### Finding the biaxial strain in the (001) plane that gives TaNbSb2O10 (Pm) a chosen strain normal to the plane

The question is which biaxial strain in the (001) plane brings the strain normal to the plane of TaNbSb2O10 (Pm) to 1.8 %, within 0.2 %. Calculations with PET-MAD-S 1.6 in UPET answer it. Runs are possible only at -2.4, -1.2, +1.2 and +2.4 %.

First setting: +2.4 %. Result: -2.0 %. So far the result is too low. Since a crystal that is stretched in a plane usually gets thinner across it, the next setting is -1.2 %. It gave 1.0 %. A straight line through the last two runs reaches the target near -2.2 %. The nearest available setting is -2.4 %. It gives 1.8 %. The result lies within the tolerance. No further runs are needed.